The aim is to find the strain along [0001] under uniaxial stress at which the density of BaTiO3 (R3m) equals 5.95 g/cm³ to within 0.01 g/cm³. Calculations were performed with PBEsol in VASP. Within this data set, the setting takes the values -1.6, -0.8, 0, +0.8 and +1.6 % only.

A first run was made at -0.8 %. It gives 6.06 g/cm³. The value obtained so far is too high, and stretching a crystal usually lowers its density. The search therefore moved to 0 %, where the result is 6.02 g/cm³. A linear estimate based on the last two runs gives about +1.40 %. Of the available settings, +1.6 % is closest. It yields 5.95 g/cm³. The deviation from the target of 5.95 g/cm³ is within the tolerance, and the search ends after three runs.